Among 16 crystals of space group R3m that contain bismuth, one with a formation energy of 0.11 eV/atom, within 0.02 eV/atom, was sought. Each candidate was calculated in turn with LDA in VASP.

Each candidate's volume per atom, known from previous calculations, is shown in the table below.

| candidate | volume per atom (Å³) |
|---|---|
| ScNbCo2Bi2 | 18.12 |
| BiAsTe2Se | 27.72 |
| ScBiTe2Se | 28.01 |
| AlGa4Bi3P2 | 26.15 |
| BiSbS3 | 23.76 |
| SnPbBi2 | 31.33 |
| AgBiSe2 | 28.78 |
| BiSb | 31.63 |
| Ga3In2Bi2As3 | 27.53 |
| Al2BiAs | 26.62 |
| BiSb3Se6 | 25.91 |
| BiSb3S6 | 23.32 |
| AgBiTe2 | 34.85 |
| BiPTe2Se | 26.55 |
| Bi2TeSeS | 28.04 |
| BiSbSe3 | 26.35 |

The candidates were ordered using earlier results for crystals of space group R3m that contain bismuth: in those, a larger volume per atom mostly meant a higher formation energy.

The search began with Al2BiAs, which gave -0.13 eV/atom. The result was too low. Next came SnPbBi2, with a larger volume per atom of 31.33 Å³, which gave 0.10 eV/atom. This crystal met the target within the tolerance, so the search ended here.